**Adjustment of biaxial strain in the (0001) plane to obtain a given isotopically pure lattice thermal conductivity at 300 K in ZnS (wurtzite)**

Calculations with PBEsol in GPAW 26.7.0 are used to identify the biaxial strain in the (0001) plane that brings the isotopically pure lattice thermal conductivity at 300 K of ZnS (wurtzite) to 44.6 W/(m K), within 0.5 W/(m K). Only the settings -0.8, 0, +0.8 and +1.6 % are accessible to calculation.

At 0 %, the first run produces a value of 48.1 W/(m K). The result lies above the target. Since one run alone does not show which way to go, a further calculation follows at +1.6 %. It yields 40.4 W/(m K). A straight line through the last two runs reaches the target at about +0.73 %. The nearest available setting is +0.8 %, which gives 44.8 W/(m K). With this result the target of 44.6 W/(m K) is met within the tolerance, and the search is complete.